**Crystals that contain sulfur: screening for a target Young's modulus**

Our aim is a crystal with a Young's modulus of 113.8 GPa, within 3.0 GPa, among 16 crystals that contain sulfur. We calculate candidates one after the other with PET-MAD-S 1.6 in UPET. The table shows the volume per atom of every candidate, taken from earlier calculations.

```
candidate       structure  volume per atom (Å³)
MgPbS2             P4/mmm                  22.9
LiCu2SbS4           I-42m                  20.1
Hf3SnTeSe2S5           Cm                  24.9
Tl3AsSeS2              Cm                  28.6
Ru2SnSeS2              Pc                  17.9
InCd2AgS4          Pmn2_1                  25.0
PbS             rock salt                  26.8
HfWS4                  Pc                  18.9
AlS                  Pnnm                  22.9
TiRe3Te4S4            R3m                  21.9
CdPb2S3             P-3m1                  24.4
CuS           zinc blende                  17.2
AlWS4                C2/m                  18.9
Ga3InCd2S8             C2                  23.8
MgCd2TeS2              Cc                  27.4
Ge4TeS3             Pm-3m                  21.9
```

The search relies on earlier results for crystals that contain sulfur, in which a larger volume per atom mostly comes with a lower Young's modulus. The search begins with Ga3InCd2S8. Its Young's modulus is 50.3 GPa. The last value lies below the target, so the next candidate needs a smaller volume per atom. We choose HfWS4 (18.9 Å³), which gives 114.9 GPa. This crystal is the one the search looks for, so it ends here.